**Dependence of the volume per atom of LaYO3 (Cm) on the biaxial strain in the (001) plane**

At what biaxial strain in the (001) plane does the volume per atom of LaYO3 (Cm) come to 15.331 Å³, within 0.030 Å³? To find out, calculations were run with PET-OMat-S in UPET. Calculations are available only at the settings -1, 0, +1 and +2 %.

The search begins at 0 %, where the result is 15.541 Å³.

The value so far is too high. Since stretching a crystal usually gives it more volume, the next run used -1 %, which gave 15.344 Å³. This is close enough to the target of 15.331 Å³, and the search stops.